**A screen of crystals that contain nickel by volume per atom**

Which of 9 crystals that contain nickel has a volume per atom of 25.41 Å³, within 0.20 Å³? The volume per atom is calculated with r2SCAN+rVV10 in the unnamed plane-wave code, one candidate at a time.

The table below lists each candidate with its mean atomic mass, which is known in advance.

```
candidate   structure  mean atomic mass (u)
Ni2Pd4Si3        Amm2                 69.70
InNi2Cu        P4/mmm                 73.94
NiPdSn         I4/mmm                 94.61
NiPdB          P4/nbm                 58.64
Fe7Ni           Fm-3m                 56.20
Sr2NiCuSb2      P-6m2                 90.17
NiRuGe         P4/nmm                 77.46
NiPtSiGe       P2_1/m                 88.62
V3Ni2          I4/mmm                 54.04
```

Earlier data on crystals that contain nickel show a tendency that helps here. Those with a higher mean atomic mass mostly also have a larger volume per atom, and the next candidate is chosen accordingly. The first candidate is NiPdB, with a volume per atom of 10.13 Å³. Since the result lies below the target, we turn to a crystal with a higher mean atomic mass. This is Sr2NiCuSb2, at 90.17 u, and it gives 25.34 Å³. The search ends with this crystal, after two runs.